# Finding a crystal with the right minimum direct gap among crystals that contain nitrogen

Which of these 11 crystals that contain nitrogen has a minimum direct gap of 1.111 eV, give or take 0.090 eV? We go through them one by one, computing the minimum direct gap with LDA in Quantum ESPRESSO 7.5. The crystal structures were relaxed beforehand with HSE06, and these calculations start from those structures. Here is the mean atomic mass for each candidate, known before we start:

| candidate | structure | mean atomic mass (u) |
|---|---|---|
| Sc2GaN3 | C2/c | 33.61 |
| ZnAlNO | Pmc2_1 | 30.59 |
| SrN6 | Fddd | 24.52 |
| HfSi5N8 | I-4 | 30.78 |
| HfPbN2 | P4/nmm | 103.43 |
| Sc2AlN3 | C2/c | 26.49 |
| CaTaNO2 | P4mm | 53.41 |
| TaCd2N3 | C2/m | 74.63 |
| CaHfN2 | P4/nmm | 61.65 |
| Sc2InN3 | C2/c | 41.13 |
| AlHgNO | Pmma | 64.39 |

For crystals that contain nitrogen, earlier results show that the mean atomic mass and the minimum direct gap mostly move in opposite directions, with a higher mean atomic mass going along with a smaller minimum direct gap, and that guides the search.

First up is HfSi5N8, which gives 3.421 eV. The result is too high, so a crystal with a higher mean atomic mass comes next: HfPbN2, with a mean atomic mass of 103.43 u. It gives 0.698 eV. Since that is too low, TaCd2N3, with a lower mean atomic mass of 74.63 u, is next. Result: 1.149 eV. That matches the target of 1.111 eV, so this is the crystal the search was after.